Screening crystals that contain sodium for a target volume per atom

Among 10 crystals that contain sodium, we look for one whose volume per atom is 17.0 Å³, give or take 0.6 Å³, using PET-OMat-S in UPET 0.3.1 to calculate one candidate after another. We already have the mean atomic mass of each crystal, as listed here.

| candidate | structure | mean atomic mass (u) |
|---|---|---|
| Na3VAs2Cl2 | Fmm2 | 42.6 |
| Na2PdH4 | I4/mmm | 22.3 |
| NaVSO2 | P4/mmm | 27.6 |
| NaMgP | P4/nmm | 26.1 |
| NaInSe2 | R-3m | 73.9 |
| NaLaCu10 | P6/mmm | 66.4 |
| NaSc3HgSb3As | R3m | 88.7 |
| NaPb | CsCl type | 115.1 |
| NaMnP | P4/nmm | 36.3 |
| Na2TaNbP4 | C2/m | 55.5 |

Among crystals that contain sodium, a higher mean atomic mass has mostly gone with a larger volume per atom in earlier results, and the search uses this to pick candidates. We begin with NaSc3HgSb3As. Its volume per atom comes out as 32.1 Å³. The result is too high. Aiming lower, we pick a candidate with a lower mean atomic mass, namely Na2PdH4 with 22.3 u, and obtain 13.1 Å³. If the last two results are joined by a straight line, the target falls at a mean atomic mass of roughly 35.9 u. Of the remaining crystals, NaMnP (36.3 u) is nearest, and it yields 16.7 Å³. This is the crystal the search was looking for, found after three runs.